Sought: a crystal among 10 crystals of three elements whose minimum direct gap is 1.759 eV, within 0.070 eV. The minimum direct gap is obtained with PBE in the unnamed code, for one candidate at a time. The following table lists the candidates together with their formation energy, taken from earlier calculations.

```
candidate  structure  formation energy (eV/atom)
SiGeO4        P2_1/c                      -2.066
GeSnO3           R32                      -1.138
SnSiO4       P-42_1m                      -1.990
Hf2Si3C5        P3m1                      -0.117
AuAsO2          R-3m                      -0.417
ZrHf2N4           Pm                      -1.472
Sc3AlN4         C2/m                      -1.641
GeSnTe2         C2/m                      -0.164
HfGeO4        P2_1/c                      -2.440
ZnCdTe2          R3m                      -0.445
```

Earlier results for crystals of three elements show that those with a higher formation energy mostly have a smaller minimum direct gap. This was used to guide the choice of candidates. SiGeO4 is calculated first. A minimum direct gap of 2.670 eV is obtained. A crystal with a higher formation energy is required, as the last value is too high. GeSnO3, whose formation energy is -1.138 eV/atom, yields 0.677 eV. The straight line through the two latest results indicates a formation energy of about -1.642 eV/atom. Among those left, Sc3AlN4, at -1.641 eV/atom, is nearest. It yields 1.359 eV. A straight line through the last two results puts the target at a formation energy of about -1.936 eV/atom. Of the remaining candidates, SnSiO4 comes closest with -1.990 eV/atom, and it gives 1.781 eV. The target of 1.759 eV is matched within the tolerance by this crystal, and the search was closed after four runs.